### A target effective hole mass among crystals that contain scandium

This search covers 11 crystals that contain scandium. The goal is an effective hole mass of 2.439 mₑ, within 0.090 mₑ. Each candidate is calculated in turn with PBEsol in GPAW 26.7.0. The structures used here come from an earlier relaxation with PBE.

The table below lists the minimum direct gap of each candidate. These values come from earlier calculations.

```
candidate	minimum direct gap (eV)
Sc2ZnO4 (spinel)	2.90
ScNbSi2O8 (I-4m2)	2.98
ScInN2 (R-3m)	2.28
La2ScAl3O9 (Cmmm)	2.45
La2ScAlO6 (P-6m2)	3.27
Y2ScInN4 (Pmmm)	0.60
YScAl2N4 (Pmm2)	0.88
Sc2SeO2 (I4/mmm)	1.96
MgSc4ZnO8 (F-43m)	3.46
ScAl2GaN4 (P4mm)	0.71
Sc3InO6 (Cm)	3.41
```

Candidates are chosen with one trend in mind. In earlier results for crystals that contain scandium, those with a larger minimum direct gap mostly show a larger effective hole mass.

For Y2ScInN4, the first candidate, the effective hole mass is 0.329 mₑ.

This lies below the target. Next is ScNbSi2O8, whose minimum direct gap is larger, at 2.98 eV. Its result is 2.482 mₑ.

This matches the target of 2.439 mₑ within the tolerance. The search ends with this crystal.